### Volume per atom of Ge4TeSe2S (Pm) as a function of biaxial strain in the (001) plane

For Ge4TeSe2S (Pm), the biaxial strain in the (001) plane is sought at which the volume per atom equals 25.319 Å³ within 0.030 Å³. All runs use rVV10 in the unnamed plane-wave code. Runs exist for -1.5, -1, -0.5 and 0 % only.

At 0 %, the starting point, the result is 25.671 Å³.

So far the result is too high, and stretching a crystal usually gives it more volume. The search therefore moves to −1 %, which gives 25.305 Å³.

With that, the result lies within the tolerance, and the search stops after two runs.